The search concerns 11 crystals that contain zirconium, and the goal is a formation energy of −1.5479 eV/atom, within 0.0300 eV/atom. With r2SCAN+D3(BJ) in GPAW, the candidates are calculated one at a time. The table that follows lists the mean nearest-neighbour distance of each candidate, taken from earlier calculations.

```
candidate,mean nearest-neighbour distance (Å)
ZrHfTeSe3 (P3m1),2.712
ZrS2 (CdI2 type),2.561
ZrHfS4 (P3m1),2.551
ZrTeSe2 (Pm),2.633
ZrSnS4 (P3m1),2.564
ZrSe2 (I4_1/amd),2.657
Zr3SnS8 (P-3m1),2.567
Zr2TiVS8 (P-3m1),2.482
Zr2Hf3S10 (C2/m),2.544
ZrSe2 (fluorite),2.834
ZrSnSe4 (P-3m1),2.697
```

Among crystals that contain zirconium, a larger mean nearest-neighbour distance has mostly gone together with a higher formation energy in earlier results, and the search makes use of this.

For ZrSe2 (fluorite), the first candidate, the calculation gives −1.2445 eV/atom.

Since the value exceeds the target, the search moves to ZrHfTeSe3, whose mean nearest-neighbour distance of 2.712 Å is smaller. Its result is −1.4276 eV/atom.

Drawing a straight line through the last two points, one expects the target at a mean nearest-neighbour distance of roughly 2.632 Å. The nearest remaining crystal is ZrTeSe2, with 2.633 Å, which yields −1.0889 eV/atom.

With ZrTeSe2, the result departs from the target rather than approaching it. This shows that the mean nearest-neighbour distance is not all that matters, and the search continues. Being too high, the value points to a smaller mean nearest-neighbour distance. Accordingly, Zr2Hf3S10 (2.544 Å) is calculated next, giving −1.8998 eV/atom.

The linear estimate from the last two results is a mean nearest-neighbour distance of about 2.583 Å. Closest to this among those left is Zr3SnS8 at 2.567 Å, giving −1.5219 eV/atom.

That matches the target of −1.5479 eV/atom within the tolerance, so this is the crystal that was looked for.